Among 10 films that contain niobium, one is sought whose surface energy lies within 0.050 J/m² of 1.673 J/m². Candidates are calculated one after the other, using SevenNet-0 in SevenNet 0.13.0. Below is the mean nearest-neighbour distance for every candidate. These values were calculated earlier.

| candidate | crystal structure | film | mean nearest-neighbour distance (Å) |
|---|---|---|---|
| ZrHfNbN3(11-20) | P3m1 | 7.9 Å | 2.1460 |
| Nb2AsP(100) | Imm2 | 8.4 Å | 2.5277 |
| Nb2Mn(0001) | P-3m1 | 14.2 Å | 2.6086 |
| LaNbSi2O8(100) | I-4m2 | 10.4 Å | 1.7376 |
| YNbO4(001) | P2/c | 10.6 Å | 1.9697 |
| NbBO4(110) | I4_1/amd | 6.7 Å | 1.5855 |
| Ta2NbC3(10-10) | P-3m1 | 10.9 Å | 2.1297 |
| NbAlO4(100) | C2/m | 11.7 Å | 1.8806 |
| Nb2CrCN2(010) | Imm2 | 6.5 Å | 2.0612 |
| ScNbInC(10-10) | P6_3mc | 11.3 Å | 2.3697 |

Among films that contain niobium, those with a larger mean nearest-neighbour distance mostly have a higher surface energy. The search uses this as a guide.

The first run is for NbAlO4(100). Its surface energy is 1.282 J/m².

The result is below the target. The next candidate should have a larger mean nearest-neighbour distance. Nb2CrCN2(010), at 2.0612 Å, gives 0.891 J/m².

The result for Nb2CrCN2(010) moved away from the target, against the rule of thumb. The mean nearest-neighbour distance is not all that counts. Since the value is too low, Nb2AsP(100) is chosen next for its larger mean nearest-neighbour distance of 2.5277 Å. It yields 1.946 J/m².

The last two points, joined by a straight line, reach the target near a mean nearest-neighbour distance of 2.4070 Å. ScNbInC(10-10) is the nearest candidate left (2.3697 Å). It gives 1.653 J/m².

This crystal is the match. The search took four runs.